The question is: what strain along [001] under uniaxial stress brings the uniaxial stress of GaCuSe2 (I-42d) to 0.48 GPa, to within 0.05 GPa? The calculations use PBE+D3(BJ) in VASP 6.6.1. The available settings are -1, -0.5, +0.5 and +1 %. Values between them cannot be run.

Starting at +0.5 %, the calculation gives 0.25 GPa.

At this point the result is too low. It is known that more stretching needs more tensile stress. Applying this, the next setting is +1 %, and the run gives 0.50 GPa.

This meets the target: at +1 %, the result is 0.50 GPa.

An interpolation between the runs places exactly 0.48 GPa at about +0.960 %.